Selecting from crystals that contain selenium by maximum zone-centre phonon frequency without LO shift

Among 9 crystals that contain selenium, the search looks for a maximum zone-centre phonon frequency without LO shift of 315.8 cm⁻¹, within 8.0 cm⁻¹. Each candidate receives its own calculation with LDA in VASP. The table below lists the volume per atom for each candidate, taken from earlier calculations.

```
candidate,structure,volume per atom (Å³)
GaInTeSe,P-6m2,28.46
AgAuSeS,R3m,22.60
SnSeS,P3m1,23.17
LiFeSeS,P3m1,17.23
Pb2SeS,C2/m,26.34
NaAlSeS,R3m,24.46
WSe2,P6_3/mmc,19.60
Mg5SeS4,I4/mmm,17.46
Mg4TeSe2S,Amm2,26.12
```

Among crystals that contain selenium, a larger volume per atom mostly goes with a lower maximum zone-centre phonon frequency without LO shift, according to earlier results. The search uses this to choose candidates.

The first candidate is Pb2SeS. Its maximum zone-centre phonon frequency without LO shift is 210.8 cm⁻¹. The value is too low, so AgAuSeS, with a smaller volume per atom of 22.60 Å³, comes next and gives 287.5 cm⁻¹. The result falls short of the target. The search moves to a smaller volume per atom and takes WSe2 (19.60 Å³), which gives 310.4 cm⁻¹. The search ends with WSe2, which gives 310.4 cm⁻¹ and so meets the target of 315.8 cm⁻¹. It took three runs.